# Finding a crystal with a target formation energy among crystals that contain lead

Among 13 crystals that contain lead, the goal is a formation energy of -0.556 eV/atom, within 0.090 eV/atom. Candidates are calculated individually with PBEsol using Quantum ESPRESSO 7.5. The volume per atom values below come from earlier calculations, one for each candidate.

| candidate | volume per atom (Å³) |
|---|---|
| CdPbTe2 (R3m) | 39.666 |
| Ti3SnPb2O9 (P4/mmm) | 11.985 |
| CaTi2PbO6 (P4/mmm) | 11.694 |
| ZnPbTe2 (P3m1) | 34.967 |
| Pb2TeSe (P3m1) | 38.504 |
| RbPb2I5 (I4/mcm) | 37.890 |
| CdPbSe2 (P-4m2) | 33.048 |
| ZnPbSe2 (R3m) | 29.024 |
| Pb7Se3S4 (R3m) | 26.756 |
| Zr2Pb3O7 (I4/mmm) | 14.922 |
| Cs2CdPbF6 (Fm-3m) | 19.881 |
| K2SnPbF6 (P4/mmm) | 20.878 |
| Ni3Pt3Pb2 (P-4m2) | 15.108 |

Earlier results show that, for crystals that contain lead, those with a larger volume per atom mostly have a higher formation energy. The choice of candidates follows this. I started with ZnPbSe2, whose formation energy comes out as -0.419 eV/atom. This is too high. Going to a smaller volume per atom leads to Pb7Se3S4, at 26.756 Å³, which gives -0.552 eV/atom. This crystal matches the target within tolerance, which ends the search.